### The density of crystals of three elements and the search for a match

We look among 12 crystals of three elements for a density of 6.7 g/cm³, within 0.1 g/cm³. The density is computed for a single candidate at a time, using r2SCAN+rVV10 in VASP 6.6.1. The mean atomic mass of every candidate is already known. The table lists it.

| candidate | structure | mean atomic mass (u) |
|---|---|---|
| Mg2SO | P4/mmm | 24.2 |
| ScNiGe | P-62m | 58.8 |
| RbCdCl3 | cubic perovskite | 60.8 |
| HgCdSe2 | R3m | 117.7 |
| Sc2SeO2 | I4/mmm | 40.2 |
| BaMgAl3 | I-4m2 | 48.5 |
| In2AsN | P-4m2 | 79.6 |
| InB2N3 | Fmm2 | 29.7 |
| AlCuO2 | R-3m | 30.6 |
| MoTeSe | R3m | 100.8 |
| InTeCl | P6_3mc | 92.6 |
| Ga2SbP | P-4m2 | 73.0 |

Earlier results for crystals of three elements show a pattern. Those with a higher mean atomic mass mostly have a higher density. This guides the choice of the next candidate.

For Sc2SeO2, the first candidate, the density is 4.5 g/cm³. Too low. InTeCl has a higher mean atomic mass, namely 92.6 u, so it comes next. It gives 5.0 g/cm³. That falls short. Next is HgCdSe2, whose mean atomic mass is higher at 117.7 u. The calculation yields 6.8 g/cm³. This is the crystal the search was looking for.